## How to pick, from crystals that contain tin, a crystal with a given band gap

In this example we have 8 crystals that contain tin and want to find one whose band gap is 2.89 eV, within 0.09 eV. The band gap is calculated for one candidate at a time, using mBJ in VASP 6.6.1. It is important to know that the atomic positions and cell shapes came from an earlier relaxation with PBE. The following table lists the candidates together with their mean atomic mass, which is already known.

| candidate | mean atomic mass (u) |
|---|---|
| HfSi2SnO8 (Pmmm) | 40.11 |
| Ge3SnS4 (Cmmm) | 58.10 |
| Sr2TiSnO6 (P4/mmm) | 43.78 |
| HfPt2SnS8 (C2/m) | 78.65 |
| ZnCdSn2O6 (R3) | 51.12 |
| SrSnO3 (cubic perovskite) | 50.87 |
| Si3Sn (R3m) | 50.74 |
| CsRbCdSnI6 (P2/m) | 121.09 |

To choose among the candidates, we rely on earlier results for crystals that contain tin. In those, a higher mean atomic mass has mostly been accompanied by a smaller band gap.

For CsRbCdSnI6, the first candidate, the result is 1.45 eV. That falls short of the target, so we move to a lower mean atomic mass and calculate HfPt2SnS8 (78.65 u). The result is 1.35 eV. The rule of thumb did not work for HfPt2SnS8, whose result lies further from the target. The mean atomic mass is evidently not the whole story, and we keep searching. Since the result is too low, the next candidate should have a lower mean atomic mass. Sr2TiSnO6, at 43.78 u, gives 2.88 eV. This crystal therefore meets the target of 2.89 eV within the tolerance, and the search stops after three runs.